For SrSnO3 (Imma), the biaxial strain in the (100) plane is to be found at which the median optical transition energy equals 8.64 eV within 0.04 eV. Runs are made with PBEsol in VASP. No settings other than -2, -1, 0, +1 and +2 % are available for runs.

A first calculation is made at +2 %, with the result 7.89 eV.
At the outermost setting used in the first run, the value came out too low, which leaves only the settings on one side. Of these, +1 % is taken next and gives 8.10 eV.
On a straight line through the last two results the target lies near -1.6 %. This is approximated by -2 %, which gives 8.65 eV.
The tolerance is met, and no further runs are needed. In all, three runs were made.